**Transverse strain of TiSi2O6 (C2) as a function of strain along [010] under uniaxial stress**

The question is which strain along [010] under uniaxial stress brings the transverse strain of TiSi2O6 (C2) to 0.043 %, within 0.007 %. It is answered with PBEsol in VASP 6.6.1. The data set covers -2, -1, +1 and +2 % and no other settings.

We start at -2 %. This gives -0.047 %.

The first run used a setting at one end of the range. Its result was too low. Only settings on one side are left. The next run uses -1 % and gives -0.035 %.

The direction is right, but the step was too small. A run at +2 % gives 0.083 %.

The last two runs give a linear estimate of about +1.0 %. The next run is at +1 %, the nearest available setting. It gives 0.043 %.

This is within the tolerance. The search ends here.